Which biaxial strain in its plane gives MoTe2 (single layer) the wanted minimum direct gap

The target is a minimum direct gap of 1.37 eV for MoTe2 (single layer), with a tolerance of 0.03 eV. The setting varied is biaxial strain in its plane. Each run is a GLLB-SC calculation in GPAW. Before these calculations, each structure had been relaxed with PBE. Only 0, +1.5, +3 and +6 % can be used as settings.

At 0 %, the first result is 1.53 eV.
The first run sat at the edge of the available settings. It came out too high. Settings on only one side are left to try. The run with +3 % gives 1.22 eV.
A straight line through the last two runs reaches the target at about +1.5 %. The nearest available setting is +1.5 %. It gives 1.36 eV.
The result meets the target within the tolerance. No further runs are needed.